### Biaxial strain in the (10-10) plane needed for a given maximum zone-centre phonon frequency without LO shift in Ru (hcp)

Goal: find the biaxial strain in the (10-10) plane at which the maximum zone-centre phonon frequency without LO shift of Ru (hcp) reaches 255.15 cm⁻¹, within 3.00 cm⁻¹. Calculations with GFN1-xTB in tblite 0.8.0. We can compute at -2.4, -1.6, -0.8 and 0 %, and at no setting in between.

Run 1: 0 %, result 198.14 cm⁻¹.

Too low on the first run, which already used an extreme setting. The search can only continue on the opposite side. -0.8 % gives 217.23 cm⁻¹.

Straight-line estimate: -2.39 %. Next run at -2.4 %, the nearest available, returns 254.64 cm⁻¹.

Close enough to the target of 255.15 cm⁻¹. Search finished.